This run series determines the pressure at which the mean nearest-neighbour distance of CdSe (zinc blende) reaches 2.585 Å, within 0.003 Å. Each run is a PBEsol calculation in VASP. Only the settings 0, 1, 2, 3 and 4 GPa are available for runs.

Run one uses 0 GPa. It yields 2.637 Å.
The current value is too high. It is known that pressure usually brings the atoms closer together. The search therefore moves to 2 GPa, which gives 2.606 Å.
The last two results define a straight line. This line meets the target at about 3.4 GPa. The next run uses the nearest setting, 3 GPa, and gives 2.593 Å.
A linear estimate from the last two runs puts the target near 3.6 GPa. The closest setting that can be used is 4 GPa. It gives 2.580 Å.
Between 3 GPa and 4 GPa there is no further setting to try. The target of 2.585 Å falls between their two results, but both miss the tolerance. The best available setting is 4 GPa, which gives 2.580 Å. A linear estimate puts the target at roughly 3.6 GPa.